Calculations with PBEsol in the unnamed plane-wave code were used to find at which biaxial strain in the (001) plane the electron–phonon coupling constant of Ir (fcc) came to 0.43, within 0.01. At no setting other than -1.5, 0, +1.5 and +3 % was a run possible.

The search began at +3 %, where the calculation gave 0.48. At the outermost setting, the first run had returned a value above the target. The search continued on the one remaining side with 0 %, which gave 0.40. A straight line through the last two runs reached the target at about +1.1 %. The nearest available setting, +1.5 %, gave 0.43. This met the tolerance, and the search stopped after three runs.